The aim is an effective electron mass of 0.716 mₑ for AlCuO2 (R-3m), within 0.005 mₑ, and the setting to vary is the strain along [0001] under uniaxial stress. Each run is an LDA calculation in SIESTA. Runs are possible at -2, -1, 0, +1 and +2 %, and at no other settings.

Starting at +2 %, I find 0.650 mₑ. My first run used a setting at one end of the range, and the value came out too low. That leaves settings on one side only, so I try +1 % next, which gives 0.674 mₑ. If the value changed linearly, the target would be reached at about −0.7 %. The closest available setting is −1 %. It gives 0.716 mₑ. That meets the target 0.716 mₑ within the tolerance, and I stop.

Here I summarise all of the runs above, keeping the order in which I made them.

```
strain (%)  electron mass (mₑ)
2                        0.650
1                        0.674
−1                       0.716
```